Crystals that contain nickel with a given density

Which of 10 crystals that contain nickel has a density of 5.2 g/cm³, within 0.3 g/cm³? The density is calculated for one candidate at a time with PBE in the unnamed plane-wave code.

Each candidate's mean atomic mass, known in advance, is given below.

\begin{tabular}{lr}
\hline
candidate & mean atomic mass (u) \\
\hline
MnFeNiPt (Pmm2) & 91.1 \\
Ni4Si3Ge (R3) & 49.0 \\
Ni2Cu5 (R-3m) & 62.2 \\
InFeCo4NiSb (R-3m) & 73.4 \\
NiAu7 (Fm-3m) & 179.7 \\
NiCu3Sb3As5 (Pm) & 82.4 \\
FeNiCl4 (Cmmm) & 42.7 \\
InNiCuAg (P4/mmm) & 86.2 \\
Fe4Co3Ni (P4/mmm) & 57.4 \\
FeCo6Ni5 (P3m1) & 58.6 \\
\hline
\end{tabular}

Candidates are selected according to a trend among crystals that contain nickel: earlier results show that a higher mean atomic mass mostly goes with a higher density.

1. The first candidate, Fe4Co3Ni, gives a density of 8.3 g/cm³.
2. Too high, so the search turns to a lower mean atomic mass, choosing FeNiCl4 (42.7 u), which gives 3.5 g/cm³.
3. From the last two results, a linear estimate gives a mean atomic mass of about 47.9 u. The closest candidate left is Ni4Si3Ge (49.0 u), which gives 6.8 g/cm³.

No untried candidate has a mean atomic mass between 42.7 u and 49.0 u, the interval in which the sought crystal is expected to lie according to the results so far and the rule guiding the search. The search therefore closed with Ni4Si3Ge as the closest case, at 6.8 g/cm³.